Using MACE-MPA-0 in MACE 0.3.16, we vary the biaxial strain in the (0001) plane for In2CuSnO6 (P-6m2) until its volume per atom comes to 12.768 Å³, within 0.020 Å³. Keep in mind that runs can be done only at -1.6, -0.8, 0, +0.8 and +1.6 %.

Starting at +0.8 %, we get 13.047 Å³. So far the result is too high, and stretching a crystal usually gives it more volume. That points to -0.8 % as the next setting. It gives 12.858 Å³.

A linear estimate from the last two runs puts the target near -1.56 %. We run at -1.6 %, the closest setting available, and get 12.774 Å³. The run at -1.6 % gives 12.774 Å³, which meets the target of 12.768 Å³. This took three runs.

The table below lists every run described above, in the order in which it was made.

```
strain (%)	volume per atom (Å³)
0.8	13.047
-0.8	12.858
-1.6	12.774
```